## Search for a volume per atom target among crystals that contain magnesium

Which of the 12 crystals that contain magnesium has a volume per atom of 9.06 Å³, to within 0.60 Å³? Calculations with PBEsol in VASP 6.6.1 answer this, taking one candidate at a time.

The mean atomic mass of each candidate is already known and is listed below.

\begin{tabular}{lrr}
\hline
candidate & structure & mean atomic mass (u) \\
\hline
MgZnS2 & P-4m2 & 38.5 \\
Mg3Sc2Al3InO12 & Cm & 26.2 \\
MgPdO2 & R-3m & 40.7 \\
MgGaIn & I-4m2 & 69.6 \\
Ca2Mg3CdSb4 & Cm & 75.3 \\
MgZn4CdO6 & P3 & 41.2 \\
Mg6Te4SeS & Cm & 63.9 \\
MgCoO2 & R-3m & 28.8 \\
Mg2GeSnAs2P2 & C2 & 56.5 \\
Mg2ZnBe2O5 & Imm2 & 21.2 \\
MgTiPt2 & P4/mmm & 115.6 \\
MgAg2C2O6 & R-3 & 32.7 \\
\hline
\end{tabular}

The choice is guided by earlier results for crystals that contain magnesium, in which a higher mean atomic mass was mostly accompanied by a larger volume per atom.

Mg6Te4SeS is calculated first. Its volume per atom is 23.39 Å³. The value is above the target, which calls for a lower mean atomic mass. Mg2ZnBe2O5, at 21.2 u, gives 9.60 Å³. The tolerance is met, and this crystal is the one looked for. The search took two runs.